**Search among crystals that contain germanium for a crystal with a set Young's modulus**

It is to be found which of 10 crystals that contain germanium reaches a Young's modulus of 207.5 GPa to within 5.0 GPa. For this, PBE calculations in CP2K 2026.2 are run on one candidate at a time.

For each candidate, the formation energy has been determined in earlier calculations. These values are collected in the table below.

| candidate | structure | formation energy (eV/atom) |
|---|---|---|
| Ti3NbSi2Ge2 | Pmmm | -0.44 |
| CdGeAs2 | I-42d | -0.10 |
| Zn2Ge2AsP3 | C2 | -0.22 |
| TiSi2Ge4Sn | P-42m | 0.21 |
| Ge3Sn3Pb4 | Imm2 | 0.17 |
| Ge2SeS | P4/mmm | -0.23 |
| YNbGe2O8 | I-4 | -2.26 |
| HfNiGe | half-Heusler | -0.74 |
| Si2Ge5C | P-42m | 0.33 |
| Ge3Pb | C2/m | 0.17 |

Earlier results for crystals that contain germanium show that those with a higher formation energy mostly have a lower Young's modulus. This trend is used to guide the choice of candidates.

1. A first calculation was made for CdGeAs2, giving 69.0 GPa.
2. Since the result was too low, HfNiGe was chosen next for its lower formation energy of -0.74 eV/atom. A value of 209.6 GPa was obtained.

This crystal is therefore taken to be the one sought, and the search is concluded after two runs.